# A screen of crystals of three elements by Young's modulus

Which of 14 crystals of three elements has a Young's modulus of 315.04 GPa, within 9.00 GPa? The Young's modulus is calculated for one candidate at a time, with PET-OMat-S in UPET. Earlier calculations give the mean nearest-neighbour distance for every candidate, as shown in the table.

| candidate | structure | mean nearest-neighbour distance (Å) |
|---|---|---|
| Li6VBr8 | Fm-3m | 2.706 |
| Ga3SbAs2 | Imm2 | 2.521 |
| Si4Ge3C | P-43m | 2.158 |
| HfMoN | P3m1 | 2.170 |
| La3AlC | Pm-3m | 2.815 |
| AlGa2Fe9 | I4/mmm | 2.485 |
| Nb6SiPb | Pm-3 | 2.616 |
| Al2InN3 | P-3m1 | 2.110 |
| CdIr3N | Pm-3m | 2.247 |
| Y2ScN3 | Immm | 2.355 |
| MnFe2Pd3 | P4/mmm | 2.687 |
| Ga2Pt3Sb2 | C2/m | 2.587 |
| Fe2Ni3Au3 | Pmmm | 2.626 |
| Cr3Al4C6 | R-3m | 2.003 |

Among crystals of three elements, a larger mean nearest-neighbour distance mostly goes with a lower Young's modulus, according to earlier results. The search uses this to choose the next candidate. First in line is Y2ScN3, with a calculated value of 296.38 GPa. The value falls short of the target, so the next choice is HfMoN, whose mean nearest-neighbour distance is smaller at 2.170 Å. Its result is 263.30 GPa. Contrary to the rule of thumb, HfMoN took the value further from the target. The mean nearest-neighbour distance is clearly not all that counts, and the search continues. Since the value is too low, we turn to Al2InN3, with a smaller mean nearest-neighbour distance of 2.110 Å. The result is 320.36 GPa. At 320.36 GPa, Al2InN3 is close enough to 315.04 GPa, so the search ends here after three runs.